## A search over crystals that contain germanium for a given minimum direct gap

We search 8 crystals that contain germanium for one whose minimum direct gap equals 0.90 eV within 0.20 eV. Each candidate requires a calculation with PW91, carried out in GPAW 26.7.0. Structural relaxation was carried out beforehand, with PBEsol.

Each candidate's mean atomic mass is available beforehand and is shown in the table.

| candidate | mean atomic mass (u) |
|---|---|
| Si3Ge2Sn (Imm2) | 58 |
| Si3GeSn2N8 (Pm) | 36 |
| ZnSi2GeO6 (R3) | 29 |
| Sc2SiGeO7 (Cm) | 28 |
| GeSnO4 (Pmn2_1) | 43 |
| HfSiGeO6 (P2) | 42 |
| Si2GeSnO8 (C2) | 31 |
| Al2Ga2GeO8 (C2/m) | 30 |

Among crystals that contain germanium, a higher mean atomic mass has mostly been found together with a smaller minimum direct gap in earlier results. The search makes use of this.

The first candidate is Al2Ga2GeO8, and its minimum direct gap comes out as 3.12 eV. This is too high, so a crystal with a higher mean atomic mass is chosen next: GeSnO4, with a mean atomic mass of 43 u. It gives 0.80 eV. This agrees with the target of 0.90 eV within the tolerance, which identifies the crystal sought after two runs.